A target entropy at 298 K among crystals of space group P4/mmm that contain silicon

The aim is to find, among 11 crystals of space group P4/mmm that contain silicon, one with an entropy at 298 K of 20.47 J/(K·mol of atoms), within 0.40 J/(K·mol of atoms). Candidates are calculated one after another with PET-OMAD-S in UPET 0.3.1.

The mean nearest-neighbour distance of each candidate is known from earlier calculations:

```
candidate	mean nearest-neighbour distance (Å)
NbWSi4	2.623
TiRu2Si	2.570
RuOsSi2	2.531
Mg4SiSn	2.798
WMoSi4	2.592
NiIrSi4	2.366
Mg4SiGe	2.742
CoRuSi2	2.432
VWSi4	2.538
Mg4SiPb	2.808
CoNiSi4	2.301
```

Previous results for crystals of space group P4/mmm that contain silicon suggest a link: a larger mean nearest-neighbour distance mostly comes with a higher entropy at 298 K. The choice of candidates follows this. The search starts with NbWSi4, which gives 22.62 J/(K·mol of atoms). Too high. The search moves to a smaller mean nearest-neighbour distance and takes VWSi4 (2.538 Å). Its result is 20.68 J/(K·mol of atoms). That settles it: this is the crystal that was looked for.